The question is at which strain along [001] under uniaxial stress the lattice thermal conductivity at 300 K of HfO2 (Pca2_1) reaches 13.72 W/(m K), within 0.10 W/(m K). Calculations with r2SCAN in VASP 6.6.1 answer it. Calculations are available only at -4.5, -3, -1.5 and 0 %.

The initial run at 0 % yields 11.26 W/(m K). The first run, at the extreme end of the available settings, gives a value below the target, so only the settings on one side remain. The next is -1.5 %, which gives 12.31 W/(m K). By a linear estimate from the last two runs, the target lies at about -3.5 %. The nearest setting, -3 %, yields 13.13 W/(m K). Drawn through the last two runs, a straight line meets the target at about -4.1 %. The next run is at -4.5 %, the nearest setting, and gives 13.66 W/(m K). This is close enough to the target, and four runs suffice.